To find which of 15 films that contain aluminium reaches an ionisation energy of 5.62 eV within 0.04 eV, the candidates are calculated in turn with PBE in GPAW. Before these calculations, the structures had been relaxed with a different method, r2SCAN. Earlier calculations provide the band gap for every candidate, as shown in the following table.

| candidate | crystal structure | film | band gap (eV) |
|---|---|---|---|
| AlSb(110) | zinc blende | 13.1 Å | 0.7 |
| AlGa2SbAs2(100) | I-4m2 | 8.2 Å | 0.8 |
| AlN(110) | zinc blende | 15.5 Å | 2.8 |
| Al2GaAs3(010) | Imm2 | 18.3 Å | 1.0 |
| Al2SbP(110) | – | 9 Å, P at the surface | 0.8 |
| Al4GaAs5(010) | Cm | 4.0 Å | 1.9 |
| Al2InAs3(11-20) | P3m1 | 8.2 Å | 1.2 |
| AlInP2(100) | Pmn2_1 | 8.0 Å | 2.0 |
| GaAlSb2(010) | Pmc2_1 | 7.5 Å | 0.8 |
| AlGaBAs3(11-20) | P3m1 | 7.7 Å | 0.9 |
| AlInSbP(11-20) | R3m | 6.4 Å | 0.5 |
| AlGa2N3(100) | Imm2 | 7.9 Å | 1.8 |
| Al2GaSb2As(010) | Imm2 | 19.1 Å | 0.5 |
| AlGa3P2N2(010) | Cm | 8.8 Å | 1.4 |
| InAlN2(010) | Pna2_1 | 10.0 Å | 1.3 |

Among films that contain aluminium, a larger band gap has mostly gone with a higher ionisation energy in earlier results. This trend guides the choice of candidates.

Starting with InAlN2(010), the calculated ionisation energy is 5.45 eV. Because the value is too low, the search turns to AlGa2N3(100), which has a larger band gap (1.8 eV). The calculation gives 5.56 eV. By a straight line through the two latest results, the target lies near a band gap of 2.1 eV. So next is AlInP2(100), at 2.0 eV: 5.55 eV. The result for AlInP2(100) moved away from the target, against the rule of thumb, so the band gap is not all that decides the outcome. The search continues. Since the value is too low, a candidate with a larger band gap is chosen next. This is AlN(110), whose band gap is 2.8 eV, and its result is 5.61 eV. With this result inside the tolerance, the crystal is identified, and the workflow stops after four runs.